Among 12 crystals of three elements, one is sought whose effective hole mass equals 0.614 mₑ to within 0.070 mₑ. Calculations with LDA in ABINIT 10.8.3 are made for a single candidate at a time.

The candidates and their band gap, as obtained in earlier calculations, are tabulated below.

```json
[
  {"candidate": "B3Sb2As (P3m1)", "band gap (eV)": 0.661},
  {"candidate": "AlBN2 (R3m)", "band gap (eV)": 2.869},
  {"candidate": "GaIn3P4 (P-43m)", "band gap (eV)": 0.808},
  {"candidate": "SrCaTe2 (R-3m)", "band gap (eV)": 1.307},
  {"candidate": "Al3SbAs2 (I-4m2)", "band gap (eV)": 1.075},
  {"candidate": "Pd2AsP3 (P1)", "band gap (eV)": 0.358},
  {"candidate": "GaIn2P3 (Cm)", "band gap (eV)": 0.699},
  {"candidate": "Mg3ZnS4 (P3m1)", "band gap (eV)": 2.640},
  {"candidate": "LiBeSb (P4/nmm)", "band gap (eV)": 0.656},
  {"candidate": "NaLiO (P6_3/mmc)", "band gap (eV)": 3.397},
  {"candidate": "AlPO4 (C222_1)", "band gap (eV)": 5.543},
  {"candidate": "ZrHf3O8 (P2/m)", "band gap (eV)": 3.788}
]
```

Earlier results for crystals of three elements show that those with a larger band gap mostly have a larger effective hole mass, and this guides the choice of candidates.

The first candidate is NaLiO, whose effective hole mass comes out at 1.451 mₑ. The result lies above the target. The next choice, SrCaTe2, has a smaller band gap of 1.307 eV and gives 0.300 mₑ. Since the result is below the target, Mg3ZnS4 is chosen next for its larger band gap of 2.640 eV. Its result is 0.581 mₑ. With this the search is complete after three runs: this is the crystal required.